Among 11 films that contain indium, which has an ionisation energy of 6.588 eV, within 0.060 eV? We calculate the ionisation energy for one candidate after another with HSE06@PBE in GPAW. The geometries used here come from an earlier relaxation with PBE. Earlier calculations give the following values of band gap for the candidates.

| candidate | crystal structure | film | band gap (eV) |
|---|---|---|---|
| Al2InAs2P(100) | Imm2 | 6.1 Å | 1.06 |
| In2O3(10-11) | R-3c | 4.6 Å | 2.38 |
| Al2InP3(11-20) | P3m1 | 4.0 Å | 2.91 |
| Al2Ga2InAs2P3(010) | Cm | 8.0 Å | 1.98 |
| GaIn2N3(100) | Cmc2_1 | 5.2 Å | 1.10 |
| AlGaInP3(010) | Imm2 | 4.0 Å | 2.46 |
| LiInO2(001) | I4_1/amd | 7.1 Å | 2.31 |
| In2SeS(100) | Pmn2_1 | 8.2 Å | 2.05 |
| AlGaIn2As4(010) | Cm | 10.5 Å | 1.41 |
| In2Ge2O7(110) | C2/m | 5.3 Å | 3.22 |
| GaInTeSe(100) | C2 | 4.2 Å | 1.93 |

In earlier results for films that contain indium, crystals with a larger band gap mostly have a higher ionisation energy. This rule, which applies to films that contain indium, directs the search.

1. The first run concerns In2SeS(100) and gives 6.280 eV.
2. The result falls short of the target. We therefore choose In2O3(10-11), whose band gap is larger (2.38 eV), and obtain 7.155 eV.
3. Linear estimate from the last two points: a band gap of about 2.17 eV. The closest remaining candidate is LiInO2(001), at 2.31 eV, which gives 6.560 eV.

The result meets the target of 6.588 eV, so this is the crystal that was looked for.